Among 11 crystals that contain silicon, we look for one with an effective hole mass of 4.30 mₑ within 0.07 mₑ. PBE calculations in SIESTA 5.4.2 handle one candidate after the other.

The table below shows the band gap of each candidate, as found in earlier calculations.

```
candidate          band gap (eV)
SiGeC2O8 (P1)              4.050
Si2GeSnO8 (Cmmm)           1.675
Hf3Si3N8 (Imm2)            1.220
ZrHf2SiO8 (Pmm2)           1.600
HfSi6C7 (R3m)              0.996
Hf2SiGeO8 (Pmmm)           1.472
Hf6SiSnO16 (C2/m)          2.314
Zr3Si3N8 (Imm2)            0.903
MgSiP2 (Pna2_1)            1.862
Hf2SiGeO8 (Cmm2)           2.441
Ti2Pt2SiGe (R3m)           0.863
```

For crystals that contain silicon, earlier results link a larger band gap to a larger effective hole mass in most cases, and the choice of the next candidate follows this trend. The search begins with Hf3Si3N8, which gives 0.66 mₑ. Since the value is too low, we move to a larger band gap and calculate SiGeC2O8 (4.050 eV), which yields 4.34 mₑ. With this result inside the tolerance, the search is complete.